**Share of Al replaced by Pb and the lattice parameter a of Al4AsP3 (Amm2)**

We seek the share of Al replaced by Pb at which Al4AsP3 (Amm2) has a lattice parameter a of 3.9827 Å, within 0.0030 Å. The answer comes from PET-OMat-S calculations in UPET. Only the settings 0, 6.25, 12.5 and 25 % are available for runs.

A first run at 6.25 % gives 3.9537 Å. The value is too low. A single run gives no direction, so we try 0 %. The result is 3.9333 Å. The last two runs suggest, on a straight line, about 15.1 %. So the next run is at 12.5 %, the nearest setting. It gives 3.9822 Å. The result lies within the tolerance. No further runs are needed.